Selection of a crystal by density of states near the Fermi level from crystals that contain ruthenium

Which of 12 crystals that contain ruthenium has a density of states near the Fermi level of 0.48 states/eV per atom, within 0.03 states/eV per atom, is determined with PBE in VASP, the density of states near the Fermi level being calculated for one candidate at a time. All calculations were performed on structures relaxed with PBEsol. The mean atomic mass of each candidate is already known and is listed below.

```
candidate	mean atomic mass (u)
NiRuSi2 (P4/mmm)	54.0
ZrRuPb2O6 (P4/mmm)	70.3
CoNiRuSi6 (Imm2)	43.0
SrRu2PbO6 (I-42m)	59.3
SrCdRuO4 (I4mm)	52.2
NiRu6Mo3 (P3m1)	95.3
Zr2VRu3Si3 (Amm2)	69.0
RuWGe2 (Heusler)	107.5
CoNi2RuGe4 (Pm)	71.0
BaCaRuO4 (I4mm)	48.9
LaRu3Pb2 (P6/mmm)	142.8
BaSrRu2O6 (Imm2)	52.3
```

For crystals that contain ruthenium, a higher mean atomic mass has mostly been found together with a higher density of states near the Fermi level. The next candidate is chosen on this basis.

1. A density of states near the Fermi level of 0.43 states/eV per atom is obtained for the first candidate, BaSrRu2O6.
2. As the value is too low, SrRu2PbO6 is calculated next, its mean atomic mass being higher at 59.3 u. The result is 0.50 states/eV per atom.

The crystal sought is thus found after two runs.